Ba2CuTeO2 (P4/mmm): setting the volume per atom by strain along [001] under uniaxial stress

Sought here is the strain along [001] under uniaxial stress that gives Ba2CuTeO2 (P4/mmm) a volume per atom of 22.933 Å³ within 0.010 Å³. The values come from PET-OMat-S in UPET 0.3.1. Sampling is restricted to -0.5, 0, +0.5 and +1 %, with nothing in between.

Starting at 0 % yields 22.844 Å³. The value so far is too low. Since stretching a crystal usually gives it more volume, the next run moves to +0.5 %, which gives 22.928 Å³. After two runs, +0.5 % gives 22.928 Å³, which meets the target of 22.933 Å³.